**Which of the crystals of three elements reaches the wanted bulk modulus**

Calculations with PET-OMAD-S in UPET 0.3.1 are used to find which of 9 crystals of three elements has a bulk modulus of 41.8 GPa. Candidates are taken one by one, and a deviation of up to 6.0 GPa is accepted.

Earlier calculations give the mean nearest-neighbour distance for each candidate, as listed below.

```
candidate          mean nearest-neighbour distance (Å)
CdHg3S4 (P-43m)                                  2.532
Li2MgSb (P4/mmm)                                 2.986
CdHg2Te3 (I-4m2)                                 2.818
KCuO (I4/mmm)                                    2.104
ZrCu2N2 (P-3m1)                                  2.118
V2SiC (P4/mmm)                                   2.247
CoAgO2 (P6_3/mmc)                                1.948
In3As2P (Imm2)                                   2.578
TaInC2 (P6_3mc)                                  2.056
```

Previous results for crystals of three elements suggest a link: a larger mean nearest-neighbour distance mostly comes with a lower bulk modulus. The choice of candidates follows this. The first candidate is CoAgO2. Its bulk modulus comes out as 176.3 GPa. The result is above the target. A crystal with a larger mean nearest-neighbour distance is next, In3As2P at 2.578 Å, and it gives 56.2 GPa. Too high. The search moves to a larger mean nearest-neighbour distance and takes CdHg2Te3 (2.818 Å). Its result is 38.3 GPa. That settles it: this is the crystal that was looked for.